This report follows a search among 11 indium-doped crystals. The target is a change in volume per atom of 1.586 % within 0.100 %, and we calculate each candidate with MACE-MPA-0+D3(BJ) in MACE. The candidates and their distances to the site's neighbours, known from earlier calculations, appear in the table.

| candidate | crystal structure | defect | mean distance to neighbours (Å) |
|---|---|---|---|
| MgMoO4 | P2/c | In-doped, cell of 24 atoms | 2.1647 |
| As2Te3 | R-3m | In-doped, cell of 35 atoms | 2.8637 |
| SiGeO4 | I4_1md | In-doped, cell of 36 atoms | 2.0550 |
| Ba2ZrSnO6 | P4/mmm | In-doped, cell of 40 atoms | 2.1662 |
| SnSbPS6 | R3 | In-doped, cell of 36 atoms | 2.6721 |
| HfSnSe4 | P-3m1 | In-doped, cell of 24 atoms | 2.7606 |
| BiSbTe2 | P3m1 | In-doped, cell of 36 atoms | 2.9322 |
| Y2CdS4 | spinel | In-doped, cell of 28 atoms | 2.5231 |
| MgZnO2 | P4/mmm | In-doped, +3% biaxial strain in the (001) plane, cell of 32 atoms | 2.1868 |
| MgO | wurtzite | In-doped, cell of 36 atoms | 2.0932 |
| GeSnO4 | Cmmm | In-doped, cell of 24 atoms | 2.1183 |

Earlier results for indium-doped crystals show that those with a larger distance to the site's neighbours mostly have a smaller change in volume per atom, and this guides the choice. First we calculate In-doped MgO and obtain 2.366 %. The result is too high, so we move to a crystal with a larger distance to the site's neighbours: In-doped MgZnO2, with 2.1868 Å. It gives 1.610 %. This crystal meets the criterion, and the search closes.